# Searching crystals of three elements for a target minimum direct gap

Among 10 crystals of three elements, we looked for a minimum direct gap of 3.19 eV, within 0.20 eV. The minimum direct gap was computed with PBE+D3 in GPAW 26.7.0 for one candidate at a time. The structures used here had been relaxed with LDA.

The mean atomic mass of each candidate is known and given in the table.

| candidate | structure | mean atomic mass (u) |
|---|---|---|
| MgSiO3 | R-3 | 20.08 |
| Al2AsP | P-4m2 | 39.96 |
| MgZnSe2 | P6_3mc | 61.91 |
| Mg3SeS2 | P-3m1 | 36.00 |
| Zn3SeS2 | Cc | 56.54 |
| Al3AsP2 | Imm2 | 36.30 |
| LiSi2N3 | Cmc2_1 | 17.52 |
| Al2AsP | P3m1 | 39.96 |
| AlAgTe2 | I-42d | 97.51 |
| Li5AgCl6 | C2/m | 29.61 |

We guided the choice by a trend seen in earlier results for crystals of three elements. Those with a higher mean atomic mass mostly show a smaller minimum direct gap.

Li5AgCl6 was calculated first. It gives 3.78 eV. The result exceeds the target. Al3AsP2, with its higher mean atomic mass of 36.30 u, gives 1.54 eV. The linear estimate for the mean atomic mass is 31.37 u. Among those left, Mg3SeS2 is closest, at 36.00 u. Its value is 3.10 eV. The result lies within the tolerance. This crystal is the one sought for a target of 3.19 eV, found after three runs.